**Crystals that contain titanium: picking a crystal with the desired minimum direct gap**

The question is which of these 11 crystals that contain titanium has a minimum direct gap of 2.85 eV, within 0.10 eV. The minimum direct gap is calculated with PBEsol in VASP 6.6.1, one candidate at a time. Earlier calculations already provide the formation energy of all candidates:

| candidate | formation energy (eV/atom) |
|---|---|
| Cs4HfTiCl12 (R-3m) | -2.0058 |
| TiPdSi (half-Heusler) | -0.7044 |
| TiSiGeN4 (Pm) | -0.8914 |
| ZrHf2TiS8 (I-4) | -1.3163 |
| CaTiSb2S6 (R3) | -0.9153 |
| TiSi3O8 (Cmmm) | -2.8402 |
| ZrHf2TiO8 (I-4) | -3.4938 |
| Na2TiMoO6 (R3) | -2.3993 |
| ZrTiO4 (Pnc2) | -3.3233 |
| Ba2TiPbO6 (Pmm2) | -2.5055 |
| Zr2Hf2TiO10 (R-3m) | -3.4288 |

In earlier results for crystals that contain titanium, the formation energy and the minimum direct gap mostly move in opposite directions. A higher formation energy therefore points to a smaller minimum direct gap, and that guides the choice. First up is ZrHf2TiS8. Its minimum direct gap comes out at 0.65 eV. Since the value falls short, a candidate with a lower formation energy comes next. That is ZrHf2TiO8 (-3.4938 eV/atom), which gives 3.57 eV. A linear estimate from the last two points places the target near a formation energy of -2.9569 eV/atom. The nearest candidate left is TiSi3O8 (-2.8402 eV/atom), which gives 1.71 eV. A straight line through the last two results puts the target at a formation energy of about -3.2408 eV/atom. Of the remaining candidates, ZrTiO4 comes closest with -3.3233 eV/atom, and it gives 3.14 eV. The closest we got was 3.14 eV for ZrTiO4. Based on the computed values and the rule the search followed, the formation energy we are looking for should lie between -3.3233 eV/atom and -2.8402 eV/atom. There is no untried candidate in that range, so the search stops here.